One candidate at a time, rev-vdW-DF2 calculations in VASP give the mean nearest-neighbour distance of 11 crystals of space group P3m1 that contain antimony, until one reaches 2.7107 Å within 0.0300 Å.

For every candidate, the mean atomic mass is known in advance:

| candidate | mean atomic mass (u) |
|---|---|
| GeBi2Sb2Se7 | 107 |
| GaInSb2 | 107 |
| WSbS3 | 80 |
| GeBi2Sb2S7 | 80 |
| BiSbTe3 | 143 |
| Al3B3SbN5 | 25 |
| GeBi3SbS7 | 87 |
| PbBi2Sb2Te7 | 147 |
| Sc2GeSb2Te7 | 108 |
| HgGeSb2Te5 | 128 |
| Ge2Sb2Se5 | 87 |

Earlier results for crystals of space group P3m1 that contain antimony show that those with a higher mean atomic mass mostly have a larger mean nearest-neighbour distance. This guides the choice among the candidates.

The first candidate is HgGeSb2Te5, with a mean nearest-neighbour distance of 3.0267 Å. The last value is too high. A lower mean atomic mass points to GeBi2Sb2Se7, at 107 u, which gives 2.8585 Å. Too high. The next candidate should have a lower mean atomic mass, so we take GeBi3SbS7 (87 u). Its result is 2.7486 Å. This is too high, so a crystal with a lower mean atomic mass is next: GeBi2Sb2S7, with 80 u. It gives 2.7312 Å. This crystal is therefore the one sought, and the search ends after four runs.